The question to be answered is which of 12 crystals that contain sulfur has a maximum zone-centre phonon frequency without LO shift of 354.64 cm⁻¹, within 6.00 cm⁻¹. The maximum zone-centre phonon frequency without LO shift is calculated for one candidate at a time with PBEsol in VASP. Earlier calculations provide the bulk modulus for every candidate, as given in the following table.

| candidate | structure | bulk modulus (GPa) |
|---|---|---|
| Cd3TeSeS | Cm | 51 |
| GaInS3 | R3c | 83 |
| CdHg2Te2S | P3m1 | 45 |
| RbAgS | P4/nmm | 30 |
| ZnHg2Te2S | P3m1 | 49 |
| Y2MgS4 | spinel | 67 |
| Zn2CdHgS4 | P3m1 | 67 |
| Zn4CdS5 | R3m | 74 |
| Mg3Se2S | Imm2 | 51 |
| MgCd3Te2S2 | R3m | 48 |
| HgPb3Te3S | Pmm2 | 39 |
| Cu2SiSeS2 | Imm2 | 87 |

The selection is guided by earlier results for crystals that contain sulfur, in which a higher bulk modulus mostly accompanies a higher maximum zone-centre phonon frequency without LO shift.

The first candidate chosen is HgPb3Te3S. Its maximum zone-centre phonon frequency without LO shift is calculated as 219.43 cm⁻¹. Since the result falls short of the target, the next candidate should have a higher bulk modulus. Cu2SiSeS2 is chosen (87 GPa), and 532.22 cm⁻¹ is obtained. Since the result exceeds the target, the next candidate should have a lower bulk modulus. CdHg2Te2S is chosen (45 GPa), and 258.66 cm⁻¹ is obtained. A value below the target calls for a crystal with a higher bulk modulus. The choice falls on Zn4CdS5 (74 GPa), which yields 344.43 cm⁻¹. Drawing a straight line through the two most recent results places the target near a bulk modulus of 77 GPa. The candidate closest to this is GaInS3 (83 GPa), which yields 344.81 cm⁻¹. On the basis of the results obtained and the rule used to guide the search, the required crystal is expected to have a bulk modulus between 83 GPa and 87 GPa. None of the candidates not yet calculated falls within this interval. The closest value found is that of GaInS3, 344.81 cm⁻¹, and the search is therefore ended after five runs.